# A search over crystals of 5 elements for a given effective electron mass

Among 8 crystals of 5 elements, I looked for one with an effective electron mass of 0.16 mₑ to within 0.01 mₑ. The calculations were done with PBE in GPAW, one candidate at a time.

For reference, these are the band gaps of the candidates, known from earlier calculations:

```json
[
  {"candidate": "ZnCdSiGeO6", "structure": "R3", "band gap (eV)": 2.21},
  {"candidate": "Si2Ge2SN4O", "structure": "Cm", "band gap (eV)": 3.33},
  {"candidate": "Cs2Y2Cd2TeSe5", "structure": "Amm2", "band gap (eV)": 1.94},
  {"candidate": "Cs4CaSn2PbBr12", "structure": "I4/mmm", "band gap (eV)": 1.34},
  {"candidate": "RbSrLaMoO6", "structure": "F-43m", "band gap (eV)": 1.87},
  {"candidate": "AlGaIn2SeS5", "structure": "P1", "band gap (eV)": 0.48},
  {"candidate": "MgZn3Ge2Sn2N8", "structure": "P1", "band gap (eV)": 1.01},
  {"candidate": "Ba4Zr2Hf2S11O", "structure": "I4/mmm", "band gap (eV)": 0.62}
]
```

What helps here is that, for crystals of 5 elements, earlier results show a larger band gap mostly going with a larger effective electron mass. I picked candidates on that basis.

The first calculation, for Cs2Y2Cd2TeSe5, gave 0.25 mₑ.

Too high, so the search moved to a smaller band gap. The next candidate, Cs4CaSn2PbBr12 with 1.34 eV, gave 0.22 mₑ.

Since the result is above the target, I moved to a smaller band gap and took MgZn3Ge2Sn2N8 (1.01 eV), which gave 0.12 mₑ.

The short version is that the search found nothing. Its guiding rule and the values we have so far point to a band gap between 1.01 eV and 1.34 eV for the crystal we are after. Among the candidates still untried, none has a value in that interval. Of everything we computed, MgZn3Ge2Sn2N8 was nearest, at 0.12 mₑ.